Search over pressure for a target product of resistivity and mean free path in Na (bcc)

Which pressure gives Na (bcc) a product of resistivity and mean free path of 12.40 ×10⁻¹⁶ Ω m², within 0.20 ×10⁻¹⁶ Ω m²? Runs with PW91 in VASP are used to find it. Runs are available only at 0, 2, 4 and 8 GPa.

At 8 GPa, the first run gives 10.45 ×10⁻¹⁶ Ω m². The starting setting was the most extreme one available. Its value fell short of the target. Settings on the far side do not exist, so the search moved the other way. With 2 GPa, the value is 12.37 ×10⁻¹⁶ Ω m². The target of 12.40 ×10⁻¹⁶ Ω m² is reached within the tolerance. The search ends here after two runs.